Calculations with UPET 0.3.1 at the PET-OMat-S level were used to find the biaxial strain in the (001) plane for which the volume per atom of ZrHf2TiN4 (Cm) lies within 0.020 Å³ of 11.338 Å³. I could run the calculations only at the following settings: -1.6, -0.8, 0, +0.8 and +1.6 %.

The starting point was −0.8 %, where the value came out as 11.223 Å³.

The last result was too low, and because stretching a crystal usually gives it more volume, the following run used 0 %. It returned 11.337 Å³.

The result meets the target of 11.338 Å³ within the tolerance, which ended the search after two runs.